Which of these 9 crystals of space group P4/mmm that contain nitrogen has a Fermi velocity of 7.4 ×10⁵ m/s, within 0.1 ×10⁵ m/s? To find out, I calculate the Fermi velocity for one candidate at a time with LAK in VASP.

We already know the mean atomic mass of all the candidates. They are listed here:

| candidate | mean atomic mass (u) |
|---|---|
| Nb2CN | 53.0 |
| TaNbCN | 75.0 |
| HfTiCN | 63.1 |
| Ti2CN | 30.4 |
| InBiN2 | 88.0 |
| HfGeN2 | 69.8 |
| Ga2PN | 46.1 |
| TiVCN | 31.2 |
| ZrTiN2 | 41.8 |

For crystals of space group P4/mmm that contain nitrogen, earlier results suggest that the mean atomic mass and the Fermi velocity mostly rise together: a higher mean atomic mass tends to mean a higher Fermi velocity. I chose the candidates with this in mind.

Starting with HfTiCN, the result was 7.2 ×10⁵ m/s.

The result lies below the target. The next candidate was HfGeN2, with a higher mean atomic mass of 69.8 u, and it gave 7.4 ×10⁵ m/s.

That matches the target of 7.4 ×10⁵ m/s within the tolerance, so this is the crystal I was looking for. It took two runs to find it.